**Screening crystals of space group P6/mmm for a chosen value of the volume per atom**

The task is to find, among 13 crystals of space group P6/mmm, a crystal whose volume per atom is 10.1 Å³ to within 0.5 Å³. Candidates are computed one by one with PBEsol in VASP. The candidates and their known mean atomic masses are as follows.

| candidate | mean atomic mass (u) |
|---|---|
| LuTi5 | 69.1 |
| NaHg2 | 141.4 |
| Mg3TiB8 | 17.3 |
| CaAg5 | 96.6 |
| LuRu3Si2 | 89.1 |
| YCo5 | 63.9 |
| CaMg9Fe2 | 30.9 |
| LaCo5 | 72.3 |
| ScCo5 | 56.6 |
| LuNi5 | 78.1 |
| ScCo3B2 | 40.6 |
| FeB2 | 25.8 |
| SrTiRu6Si4 | 71.2 |

We choose with a rule drawn from earlier results for crystals of space group P6/mmm: a higher mean atomic mass mostly means a larger volume per atom.

The search begins with NaHg2, which gives 23.4 Å³. That is too high, so next we take a crystal with a lower mean atomic mass: ScCo5, whose mean atomic mass is 56.6 u. It gives 12.4 Å³. A linear estimate based on the last two results suggests a mean atomic mass of about 38.9 u. We therefore calculate ScCo3B2, whose mean atomic mass of 40.6 u is the nearest remaining, and find 9.9 Å³. This result is within the tolerance of the target value, so the search stops, having needed three runs.